Determination of the biaxial strain in the (001) plane that gives WO3 (ReO3 type) a specified band gap

This memo describes a search for the biaxial strain in the (001) plane at which WO3 (ReO3 type) has a band gap of 0.515 eV, with a tolerance of 0.006 eV. The calculations use rSCAN in Quantum ESPRESSO. Prior to these calculations, all structures were relaxed with PBE. Calculations are available only at the following settings: -2, -1, 0, +1 and +2 %.

The first run, at 0 %, gives 0.567 eV. Since the result exceeds the target and the direction is not yet known, a further run is made at −2 %, giving 0.574 eV. The previous change moved away from the target. A run on the other side, at +1 %, gives 0.513 eV. The result is close enough to the target, and the search stops after three runs.